# Screening crystals of space group Fm-3m for a prescribed minimum direct gap

The aim is to find, among 11 crystals of space group Fm-3m, a crystal whose minimum direct gap equals 4.00 eV to within 0.20 eV. Candidates are evaluated successively by PBEsol calculations with FLEUR. Structural relaxation preceded the present calculations and was carried out with r2SCAN.

The mean atomic mass of each candidate, already known, is listed below.

\begin{tabular}{lr}
\hline
candidate & mean atomic mass (u) \\
\hline
Ba2ZrSnO6 & 58.1 \\
LiScAg2Cl6 & 48.0 \\
K2PtI6 & 115.0 \\
K3Bi & 81.6 \\
Cs2GeCl6 & 61.2 \\
Rb2SiF6 & 34.8 \\
K3ScCl6 & 37.5 \\
Li2TaNbO6 & 38.4 \\
KTi2BiO6 & 44.0 \\
Li2NbBiO6 & 41.2 \\
K2AgSbBr6 & 78.7 \\
\hline
\end{tabular}

As earlier results for crystals of space group Fm-3m show, candidates whose mean atomic mass is higher usually have a minimum direct gap that is smaller. The search is steered by this trend.

We begin with Li2NbBiO6, for which the minimum direct gap comes out as 1.05 eV. This result is too low, so a crystal with a lower mean atomic mass is chosen next: Rb2SiF6, with a mean atomic mass of 34.8 u. It gives 7.31 eV. A linear estimate places the target at a mean atomic mass of about 38.2 u. Among the candidates still available, Li2TaNbO6 (38.4 u) lies nearest and returns 1.96 eV. The value lies below the target. The next candidate, K3ScCl6, has a lower mean atomic mass of 37.5 u and gives 4.03 eV. Accordingly, this is the crystal in question, and the search ends here.